### A target longitudinal speed of sound among crystals of space group I4/mmm

Our search covers 14 crystals of space group I4/mmm. The target is a longitudinal speed of sound of 4.625 km/s with a tolerance of 0.100 km/s. Each step is one calculation with PET-OMAD-S in UPET.

Earlier calculations provide a useful starting point. The table lists the volume per atom of every candidate.

```
candidate  volume per atom (Å³)
K2HgO2                     21.0
WMo2                       15.5
TaNb2C3                    11.0
CaRh2Si2                   16.3
ZrTa2C3                    11.4
Nb2Mo                      16.7
NbPd3                      15.0
Ti2Zn5Rh                   14.2
BaIr2P2                    19.5
Hf2TiN3                    10.8
Ca4Sb2O                    24.8
K5Ca2Bi3                   40.1
LaRu2As2                   18.3
Mg2Sb                      23.1
```

Among crystals of space group I4/mmm, a larger volume per atom has mostly gone with a lower longitudinal speed of sound in earlier results. This helps us decide which candidate to try.

The search opens with K2HgO2, whose longitudinal speed of sound turns out to be 3.201 km/s. We are below the target, so the next crystal should have a smaller volume per atom. ZrTa2C3 fits, with 11.4 Å³, and gives 6.395 km/s. Drawing a straight line through the last two results, we expect the target near a volume per atom of 16.7 Å³. The closest remaining candidate is Nb2Mo at 16.7 Å³, and it gives 5.190 km/s. A straight line through the last two results puts the target at a volume per atom of about 19.2 Å³. Of the crystals left, BaIr2P2 comes nearest, with 19.5 Å³. It gives 4.155 km/s. Following the straight line through the last two results leads to a volume per atom near 18.2 Å³. The best match left is LaRu2As2, at 18.3 Å³. Its value is 4.693 km/s. This crystal meets the target of 4.625 km/s. The search took five runs.